Target: transverse speed of sound of 2.369 km/s, tolerance 0.050 km/s, among 9 crystals of four elements. Transverse speed of sound is computed per candidate, using MACE-MPA-0 in MACE.

Earlier calculations supply volume per atom for all candidates, listed below.

\begin{tabular}{lrr}
\hline
candidate & structure & volume per atom (Å³) \\
\hline
HfTa2ZnO8 & P2 & 11.961 \\
Zr2Hf2CN3 & P3m1 & 12.244 \\
HfTi2CrN4 & Pmmm & 9.838 \\
Y3Ta2Al3O14 & C2 & 14.153 \\
NaLaHf2O6 & Cmmm & 13.493 \\
ZrSi3Ge2C2 & Cm & 15.024 \\
MgZn3Cd2O6 & P31m & 13.796 \\
Mg2BeSeS2 & P3m1 & 21.626 \\
MgTa2SiO8 & P2 & 10.430 \\
\hline
\end{tabular}

The choice follows a trend seen before in crystals of four elements. A larger volume per atom there mostly means a lower transverse speed of sound. Run 1, MgTa2SiO8: 3.547 km/s. Result too high. Next candidate ZrSi3Ge2C2, volume per atom 15.024 Å³, larger than before. Result 2.845 km/s. The result is above target, so Mg2BeSeS2, with a larger volume per atom of 21.626 Å³, is next. It gives 2.403 km/s. Match found after three runs: this is the crystal that was sought.